# Screening crystals that contain hafnium for a target band gap

The aim is to find, among 9 crystals that contain hafnium, one with a band gap of 3.64 eV, within 0.10 eV. We calculate the band gap for one candidate at a time with HSE06 in VASP. The structures used here come from an earlier relaxation with PBE+D3(BJ).

The table below gives the known mean atomic mass of each candidate.

| candidate | structure | mean atomic mass (u) |
|---|---|---|
| ZrHfTiTe6 | R3 | 120.35 |
| HfSnCl8 | P2 | 58.08 |
| HfTiBr2N2 | P2_1/m | 69.03 |
| HfCdCl6 | R3 | 62.95 |
| HfTiCl8 | P2 | 51.00 |
| HfTiBrCl7 | P1 | 55.44 |
| HfTiI8 | P2 | 124.16 |
| HfTiBr8 | P2 | 86.56 |
| ZrHf3Se3S5 | Pm | 85.33 |

In earlier results for crystals that contain hafnium, the ones with a higher mean atomic mass have mostly had a smaller band gap. We use this to pick the next candidate.

A first calculation for ZrHf3Se3S5 gives a band gap of 1.13 eV. That is too low, so next comes a crystal with a lower mean atomic mass: HfTiCl8, at 51.00 u. It gives 3.67 eV. This crystal is the one we were after, and the search ends.